### The effective electron mass across crystals that contain potassium: a search for a set value

Among 8 crystals that contain potassium, one with an effective electron mass of 0.21 mₑ to within 0.01 mₑ is sought. Candidates are calculated one after another, using PBE in VASP 6.6.1. The table below lists the band gap of each candidate, taken from earlier calculations.

| candidate | band gap (eV) |
|---|---|
| KCdCO3F (P-6m2) | 1.736 |
| K2HgSiSe4 (I-4) | 1.444 |
| KLaSn2O6 (Fm-3m) | 1.074 |
| KMgF3 (cubic perovskite) | 6.972 |
| RbKAl2Ge2O8 (P3) | 3.728 |
| KLiBr2 (P4/mmm) | 3.018 |
| K5Sr2P3 (I4/mmm) | 0.432 |
| KYF4 (R-3m) | 7.112 |

The selection relies on a trend seen in earlier results for crystals that contain potassium: a larger band gap mostly accompanies a larger effective electron mass.

Starting with KLiBr2, the calculated effective electron mass is 0.42 mₑ. The result is too high. The next candidate therefore has a smaller band gap: KLaSn2O6, at 1.074 eV, which gives 0.19 mₑ. A straight line through the last two results places the target at a band gap of about 1.243 eV. Of the remaining candidates, K2HgSiSe4 comes closest, at 1.444 eV, and gives 0.31 mₑ. The search concludes with no crystal identified. By the guiding rule and the values obtained in three runs, the band gap of the wanted crystal should lie between 1.074 eV and 1.444 eV. Among the candidates not yet tried, none has a band gap in that range. Of the results, KLaSn2O6 came closest, at 0.19 mₑ.